The problem is to find which of 9 crystals that contain oxygen has an elastic constant C13 of 70.3 GPa, within 4.0 GPa. The elastic constant C13 is calculated with MACE-MPA-0+D3(BJ) in MACE 0.3.16, for one candidate at a time. Earlier work has established the volume per atom of all candidates. The values are as follows.

```
candidate	volume per atom (Å³)
AgIO4 (I-42m)	16.4
KLiTaNbO6 (R3)	12.5
BaTi2SnO6 (P4/mmm)	12.5
TiPbTeO2 (P4/mmm)	18.0
MgH2O2 (P-3m1)	8.0
LaAlO3 (R-3c)	10.9
Sr2HfPbO6 (P4/m)	14.3
RbNaSeO4 (P-3m1)	16.3
Al4AsP3O16 (I-4)	15.6
```

Among crystals that contain oxygen, a larger volume per atom has mostly gone together with a lower elastic constant C13 in earlier results. We use this tendency to choose among the candidates.

1. For BaTi2SnO6, the first candidate, the elastic constant C13 is found to be 123.1 GPa.
2. The result exceeds the target. We therefore turn to AgIO4, whose volume per atom is larger at 16.4 Å³, and obtain 13.4 GPa.
3. Assuming a straight-line relation between the last two results, we arrive at a volume per atom of about 14.4 Å³. Taking Sr2HfPbO6, at 14.3 Å³ the nearest remaining, we find 89.1 GPa.
4. A straight line through the last two results puts the target at a volume per atom of about 14.8 Å³. Of the remaining candidates, Al4AsP3O16 comes nearest (15.6 Å³), and it gives 13.7 GPa.

Consider what the calculations have established. By the guiding rule and the values already obtained, the sought crystal ought to have a volume per atom lying between 14.3 Å³ and 15.6 Å³. Among the candidates not yet examined, none does. The search therefore finds no crystal, and the nearest result remains 89.1 GPa for Sr2HfPbO6.